This search looks for a crystal with an ionisation energy of 5.86 eV, within 0.10 eV, among 10 films that contain potassium. Each candidate is calculated separately with r2SCAN as implemented in VASP 6.6.1.

The band gap of each candidate is known from earlier calculations and is listed below.

| candidate | crystal structure | film | band gap (eV) |
|---|---|---|---|
| KSbO3(10-11) | R-3 | 13.6 Å | 3.165 |
| KYS2(11-20) | R-3m | 6.1 Å | 2.189 |
| KSn2AsBr2(11-20) | P-6m2 | 4.2 Å | 1.461 |
| KAuS(100) | Cmcm | 12.5 Å | 2.413 |
| KCSN(010) | Pbcm | 13.1 Å | 4.653 |
| KSnAs(10-10) | P6_3mc | 7.1 Å | 0.487 |
| KCdSb(100) | P4/nmm | 9.6 Å | 0.790 |
| K2S(111) | antifluorite | 12.7 Å | 2.553 |
| K4HfCS6(010) | Imm2 | 17.0 Å | 1.944 |
| RbK2Cl3(010) | Immm | 9.5 Å | 5.625 |

Earlier results for films that contain potassium show that those with a larger band gap mostly have a higher ionisation energy. This guides the choice of candidates.

1. K2S(111) is calculated first. Its ionisation energy is 3.33 eV.
2. Since the value falls short of the target, the search moves to a larger band gap and takes KCSN(010) (4.653 eV). Its result is 6.21 eV.
3. Since the value exceeds the target, the search moves to a smaller band gap and takes KSbO3(10-11) (3.165 eV). Its result is 5.04 eV.

The band gap of the wanted crystal is expected to lie between 3.165 eV and 4.653 eV, according to the results to date and the rule that guided the search. No untried candidate falls within these bounds, so the search ends here. The closest value, 6.21 eV, was obtained for KCSN(010).